Which of the crystals that contain oxygen has the wanted minimum direct gap

We want to find, among 17 crystals that contain oxygen, a crystal whose minimum direct gap is 1.6 eV, allowing 0.1 eV. The minimum direct gap is calculated for one candidate after another with LDA in Quantum ESPRESSO. Before these calculations, the structures had been relaxed with a different method, PBE+D3(BJ). For every candidate we already have the mean atomic mass, and the table gives it.

```
candidate	structure	mean atomic mass (u)
Mg4H2O5	P-3m1	16
HgSO4	Pmn2_1	49
CaH2O2	P-3m1	15
NaBH8O7	P-1	9
V2O5	Cmcm	26
NaHO	P2_1/m	13
NbI2O	C2	91
YBiTeO2	I4mm	91
MgGeO3	P4mm	29
ZnO	P6_3/mmc	41
ZrHfGe2O8	Pmm2	45
LiIO4	I4_1/a	33
AlH3O3	P2_1/c	11
CaZrI2O2	P4mm	70
AlInO3	R3m	38
BaZrI2O2	P4mm	86
NbIBrO	C2	79
```

In earlier results for crystals that contain oxygen, the mean atomic mass and the minimum direct gap mostly move in opposite directions: a higher mean atomic mass tends to come with a smaller minimum direct gap. This informs which candidate we take.

1. We start with ZrHfGe2O8, which gives 1.0 eV.
2. We are below the target, so we move to a lower mean atomic mass and take LiIO4 (33 u). The result is 1.6 eV.

This is the crystal we were looking for, and the search ends here.